What biaxial strain in the (001) plane gives AgHgAsS3 (Cc) an effective hole mass of 1.172 mₑ, within 0.002 mₑ? PBE calculations in VASP provide the answer. Calculations are available only at -1, -0.5, 0, +0.5 and +1 %.

At 0 %, the first run gives 1.138 mₑ. A second run is needed to find the direction, as the value is too low. At +0.5 % it gives 1.173 mₑ. The result is within the tolerance, and no further run is needed.